**Target c-axis lattice thermal conductivity at 300 K among crystals of space group P-4m2**

We screen 11 crystals of space group P-4m2 for a c-axis lattice thermal conductivity at 300 K of 39 W/(m K), within 1 W/(m K), calculating one candidate after another with PET-OMAD-S in UPET 0.3.1. Each candidate's transverse speed of sound, as obtained in earlier calculations, is given in the table.

| candidate | transverse speed of sound (km/s) |
|---|---|
| MgZnTe2 | 1.853 |
| Be2TeS | 3.465 |
| Cd3HgS4 | 1.704 |
| CdZnS2 | 2.304 |
| HgZnTe2 | 1.541 |
| Mg3HgS4 | 2.152 |
| InAlSb2 | 2.184 |
| Cd2TeS | 1.627 |
| Al2Ga3InN6 | 4.022 |
| AlBAs2 | 3.488 |
| ScInN2 | 2.864 |

For crystals of space group P-4m2, earlier results show transverse speeds of sound and c-axis lattice thermal conductivities at 300 K rising together in most cases, and the choice of candidates follows this.

We start with Cd3HgS4, which gives 2 W/(m K).

This is too low, so a crystal with a higher transverse speed of sound is next: Be2TeS, at 3.465 km/s. It gives 38 W/(m K).

The result is within tolerance, and the search ends with this crystal after two runs.